Using MACE-MPA-0 in MACE 0.3.16, we calculate the elastic constant C11 of 15 crystals with the fcc structure in sequence until one reaches 121.90 GPa within 10.00 GPa. Below, each candidate is given with its mean nearest-neighbour distance from prior calculations.

<table>
<tr><th>candidate</th><th>mean nearest-neighbour distance (Å)</th></tr>
<tr><td>Ru</td><td>2.708</td></tr>
<tr><td>Sr</td><td>4.263</td></tr>
<tr><td>La</td><td>3.734</td></tr>
<tr><td>Mg</td><td>3.188</td></tr>
<tr><td>Zn</td><td>2.770</td></tr>
<tr><td>In</td><td>3.376</td></tr>
<tr><td>Ag</td><td>2.943</td></tr>
<tr><td>Pt</td><td>2.812</td></tr>
<tr><td>Ti</td><td>2.908</td></tr>
<tr><td>Sc</td><td>3.270</td></tr>
<tr><td>Ni</td><td>2.490</td></tr>
<tr><td>Li</td><td>3.047</td></tr>
<tr><td>Co</td><td>2.489</td></tr>
<tr><td>Ca</td><td>3.921</td></tr>
<tr><td>Cu</td><td>2.574</td></tr>
</table>

For crystals with the fcc structure, a lower elastic constant C11 has mostly been found together with a larger mean nearest-neighbour distance, and the selection relies on this. The first candidate is Ca, with an elastic constant C11 of 17.83 GPa. Since the value lies below the target, we choose La, a crystal with a smaller mean nearest-neighbour distance (3.734 Å). It returns 36.64 GPa. A linear estimate from the last two results places the target near a mean nearest-neighbour distance of 2.886 Å. The closest remaining candidate, Ti at 2.908 Å, yields 122.45 GPa. With the target of 121.90 GPa met, this crystal is the one sought, found after three runs.